Maximum zone-centre phonon frequency without LO shift among crystals that contain vanadium

The target is a maximum zone-centre phonon frequency without LO shift of 273.6 cm⁻¹, within 20.0 cm⁻¹. The candidates are 12 crystals that contain vanadium. They are calculated one after the other with PBE in VASP 6.6.1.

The table lists the volume per atom of each candidate from earlier calculations.

| candidate | structure | volume per atom (Å³) |
|---|---|---|
| LuVO4 | I4_1/amd | 13.184 |
| HfVSi | half-Heusler | 19.468 |
| VAlB4 | Pmmm | 8.085 |
| VCoSi | half-Heusler | 13.246 |
| Li3VO4 | Pmn2_1 | 10.863 |
| K2TaVO6 | Fm-3m | 12.135 |
| V2FePd | P4/mmm | 12.991 |
| ScV2BrN2 | P-6m2 | 13.190 |
| V2Pb2O7 | Fd-3m | 12.605 |
| HfVSi2 | Cmmm | 15.250 |
| V6SnSb | Pm-3 | 15.140 |
| VWC2 | P-6m2 | 11.488 |

The choice is guided by earlier results. For crystals that contain vanadium, a larger volume per atom mostly means a lower maximum zone-centre phonon frequency without LO shift. For the first candidate, VAlB4, the maximum zone-centre phonon frequency without LO shift is 949.8 cm⁻¹. Since the result is too high, the next choice is V6SnSb, with a larger volume per atom of 15.140 Å³. The calculation gives 261.3 cm⁻¹. This crystal is the one we were looking for. The search ends after two runs.